**Finding the biaxial strain in the (0001) plane that gives AlBAs2 (R3m) a chosen mean nearest-neighbour distance**

For AlBAs2 (R3m), the mean nearest-neighbour distance should reach 2.1859 Å, within 0.0010 Å. The task is to find the biaxial strain in the (0001) plane at which this happens. Each run is a PBEsol calculation in ABINIT 10.8.3. The calculations can only be done at -0.8, 0, +0.8 and +1.6 %.

The search begins at 0 %. Here the result is 2.1761 Å. So far the result is too low. Since stretching a crystal usually moves its atoms apart, the next setting should be +1.6 %. The run with +1.6 % gives 2.1885 Å. The target is bracketed by the runs at 0 % and +1.6 %. A run in between, at +0.8 %, gives 2.1823 Å. The target of 2.1859 Å cannot be met with the available settings. It lies between the results of the neighbours +0.8 % and +1.6 %. Both results are outside the tolerance. The nearest is +1.6 %, at 2.1885 Å. The target would be reached at about +1.26 % on a straight line between them.